# Screening crystals that contain silicon for a given mean nearest-neighbour distance

This section looks for a mean nearest-neighbour distance of 1.856 Å, within 0.030 Å, among 14 crystals that contain silicon. We compute the mean nearest-neighbour distance of each candidate separately, with SevenNet-l3i5+D3(BJ) in SevenNet. We already know the mean atomic mass of every candidate. The values are listed here.

```
candidate    structure  mean atomic mass (u)
HfSi3O8           P3m1                 32.56
HfZn2SiO6           R3                 43.33
Si3CO8             R3m                 18.69
NbInSiGeO8       I-4m2                 36.37
SiPbS4           P-4m2                 60.59
SiO2            P6_222                 20.03
Si2GeSnO8           P1                 31.29
SiO2            P3_221                 20.03
HfSi2GeN4O2         P1                 39.53
Rb2PtSi2         P-3m1                 84.44
Mg2SiCO6           R32                 18.47
SiGeSn2O8          P-1                 38.84
Si3N4            I-43d                 20.04
In2Si2O7          C2/m                 36.16
```

The choice follows a trend seen in earlier results for crystals that contain silicon. Those with a higher mean atomic mass mostly have a larger mean nearest-neighbour distance. We start with HfSi3O8. The calculated mean nearest-neighbour distance is 1.641 Å. The result is too low. We turn to a higher mean atomic mass and choose HfZn2SiO6 (43.33 u). It yields 1.872 Å. This is the crystal that was looked for. The search took two runs.